Among 8 crystals of two elements, the aim is a bulk modulus of 96 GPa (tolerance 3 GPa). Candidates are calculated one by one using PW91 in GPAW. Previous calculations provide the following values of mean nearest-neighbour distance for the candidates:

```
candidate    structure  mean nearest-neighbour distance (Å)
HgO           wurtzite                                 2.27
InAs       zinc blende                                 2.67
InN        zinc blende                                 2.18
InSb       zinc blende                                 2.86
InP        zinc blende                                 2.57
Li3Pb            Fm-3m                                 2.90
Li3In            Fm-3m                                 2.88
CdO        zinc blende                                 2.22
```

Earlier results for crystals of two elements show that a larger mean nearest-neighbour distance mostly goes with a lower bulk modulus, which guides the choice of candidates.

The first candidate is InAs, with a bulk modulus of 50 GPa.

This is too low, so a crystal with a smaller mean nearest-neighbour distance follows: HgO, with 2.27 Å. It gives 75 GPa.

Too low: the next candidate needs a smaller mean nearest-neighbour distance. InN, at 2.18 Å, yields 124 GPa.

Linear estimation gives a mean nearest-neighbour distance of about 2.23 Å for the target. Among the candidates left, CdO lies nearest at 2.22 Å, and its result is 96 GPa.

This crystal meets the target of 96 GPa within the tolerance, so the search stops here.